# Selecting from crystals that contain nickel by target maximum instantaneous d-shell moment

Calculations with PBEsol+DMFT in w2dynamics are run on one candidate at a time to find which of 10 crystals that contain nickel has a maximum instantaneous d-shell moment of 1.87 μB, within 0.03 μB. Each structure had first been relaxed with r2SCAN. The calculations assume a paramagnet at 600 K. For each candidate, the maximum lasting d-shell moment from earlier calculations is as follows.

```
candidate,structure,max. lasting moment of a d shell (μB)
BaNi2As2,I4/mmm,0.07
NiCu2Sn,Amm2,0.07
MgNiSb,half-Heusler,0.06
NbAl5Ni2,I4/mmm,0.08
HfVNi4,Pmmn,0.15
In3Ni2,P-3m1,0.03
Co3NiSi3Ge,R3,0.08
TaNi3,I4/mmm,0.03
Al3CoNi2,P-3m1,0.31
Ni3Ge,Cu3Au type,0.08
```

For crystals that contain nickel, earlier data link a larger maximum lasting d-shell moment to a larger maximum instantaneous d-shell moment in most cases, and this steers the selection.

A first calculation, for In3Ni2, gives 0.95 μB.

As the value is below the target, HfVNi4 is chosen next for its larger maximum lasting d-shell moment of 0.15 μB. It yields 1.87 μB.

This crystal is the one sought, and the search ends.